### Adjusting pressure to reach a target mean nearest-neighbour distance in ScInO3 (P6_3/mmc)

We want the pressure at which ScInO3 (P6_3/mmc) has a mean nearest-neighbour distance of 2.1004 Å, with a tolerance of 0.0010 Å. Each run is a PBEsol calculation in VASP. The available settings are 0, 1.5, 3, 4.5 and 6 GPa. Values between them cannot be run.

Starting at 0 GPa, the calculation gives 2.1072 Å. The next run uses 3 GPa and gives 2.0946 Å. This choice follows from two facts: the value so far is too high, and pressure usually brings the atoms closer together.

A straight line through the last two runs reaches the target at about 1.6 GPa. The nearest available setting is 1.5 GPa, and it gives 2.1008 Å. No further runs are needed, because this value is within the tolerance. In total, the search took three runs.